Question: for which share of Zr replaced by Sc is the transverse speed of sound of ZrB2 (P6/mmm) equal to 5.7 km/s, within 0.1 km/s? I settle it with calculations at the PET-OMAD-S level in UPET. Runs are only possible at 0, 33.3, 66.7 and 100 %.

My first calculation is at 33.3 %, and the result is 6.1 km/s. Since the result is too high and a single run shows no direction, I add a run at 66.7 %. It yields 6.5 km/s. This took the result further from the target. I go to 0 % on the other side and obtain 5.7 km/s. I am now within the tolerance of the target and stop after three runs.